**Selecting from crystals of space group Cmm2 by volume per atom**

This workflow searches 11 crystals of space group Cmm2 for one whose volume per atom equals 24.230 Å³ to within 0.600 Å³, calculating candidates one after another with PBEsol in VASP. The mean atomic mass of every candidate is already known and is listed in the table below.

| candidate | mean atomic mass (u) |
|---|---|
| HfTi2MoO8 | 41.5 |
| ZrCo5RuGe6 | 71.0 |
| Al2In2Sb3N | 82.9 |
| HfTiV2O8 | 38.0 |
| TaNb2VO8 | 45.5 |
| Mn3Fe5 | 55.5 |
| MnFe2PdB2 | 49.1 |
| Hf2SiGeO8 | 48.8 |
| MnFe2NiB2 | 41.2 |
| Al5Cu4Ir3 | 80.5 |
| ZrCo5IrGe6 | 78.0 |

Among crystals of space group Cmm2, earlier results show that those with a higher mean atomic mass mostly have a larger volume per atom. This guides the choice of the next candidate.

The first calculation, for HfTi2MoO8, yields 11.071 Å³.

This is too low, so the next candidate should have a higher mean atomic mass. The choice is Al5Cu4Ir3, whose mean atomic mass is 80.5 u, and it gives 13.562 Å³.

With the last result too low, Al2In2Sb3N is chosen next for its higher mean atomic mass of 82.9 u. Its calculation gives 25.423 Å³.

The search finishes without success after three runs. The computed values, read together with the selection rule, narrow the expected mean atomic mass to the range from 80.5 u to 82.9 u, and no candidate that has not yet been run lies within it. The closest of the completed calculations was for Al2In2Sb3N, which gave 25.423 Å³.